For RbNaH2O2 (Pm), the biaxial strain in the (001) plane is varied until the density is within 0.01 g/cm³ of 2.28 g/cm³. All runs use PBE in SIESTA 5.4.2. The permitted settings are 0, +1, +2 and +3 %. No other values can be requested.

A first calculation at 0 % gives 2.31 g/cm³. +2 % is chosen next. The value so far is too high, and stretching a crystal usually lowers its density. The run with +2 % gives 2.25 g/cm³. From the last two points, a straight line predicts the target at about +1.0 %. Running at +1 %, the nearest available value, gives 2.28 g/cm³. That lies within the tolerance, so no further runs are made.